The density of AlCo2CuO4 (C2/m) as a function of pressure

To establish the pressure that gives AlCo2CuO4 (C2/m) a density of 6.138 g/cm³, within 0.020 g/cm³, a series of PET-OMAD-S calculations is run in UPET. Calculations are available only at 0, 3, 6 and 12 GPa.

The search begins at 0 GPa, where the result is 5.776 g/cm³. The value obtained so far is too low. Since pressure raises the density, the next setting is 6 GPa, which gives 5.965 g/cm³.

A straight line through the last two runs reaches the target at about 11.5 GPa. The nearest available setting lies at 12 GPa, where the result is 6.137 g/cm³. The result meets the target of 6.138 g/cm³ within the tolerance, so the search stops after three runs.